The study seeks the biaxial strain in the (0001) plane at which ZnCdO2 (P3m1) has a density of 6.31 g/cm³, within 0.01 g/cm³. We run PBEsol in VASP 6.6.1 to find it. Runs are available at -1.5, -1, -0.5 and 0 % and at no other setting.

A first calculation at 0 % gives 6.24 g/cm³. It is known that stretching a crystal usually lowers its density. As the present result is too low, the search continues with -0.5 % and finds 6.27 g/cm³. The linear estimate from the last two runs points to about -1.17 %, so we run at -1 %, the closest available setting. It yields 6.31 g/cm³. This is within the tolerance, so the search ends.